Adjusting the lattice parameter a of CuPd (CsCl type) by pressure

Calculations with PBEsol in VASP are carried out at several settings of pressure in order to determine where the lattice parameter a of CuPd (CsCl type) reaches 2.9442 Å, within 0.0040 Å. The set of admissible settings is restricted to 0, 4, 8, 12 and 16 GPa.

At 0 GPa, the starting point, the calculation returns 2.9629 Å. With the value too high, the relation that pressure usually shortens the lattice parameters determines the side on which to continue. The run at 8 GPa returns 2.9244 Å. From the last two points, a linear estimate puts the target at roughly 3.9 GPa. Using 4 GPa, the nearest available setting, the calculation gives 2.9427 Å. As this lies within the tolerance, the search terminates here.